In this example, the question is at which share of In replaced by Al the maximum zone-centre vibration frequency of GaIn3O6 (R3) reaches 608.0 cm⁻¹, within 5.0 cm⁻¹. To answer it, we run calculations with PBEsol in VASP 6.6.1. Before you choose, check which settings are available. The calculations exist only for 0, 33.3, 66.7 and 100 %.

To begin, a run at 100 % yields 717.8 cm⁻¹. At this point the search has one direction open: the first run used an end setting and its value was too high. So 33.3 % is next, and it gives 652.4 cm⁻¹. The last step went the right way but not far enough, so we go further, to 0 %. This gives 608.0 cm⁻¹. We are now within the tolerance, which ends the search after three runs.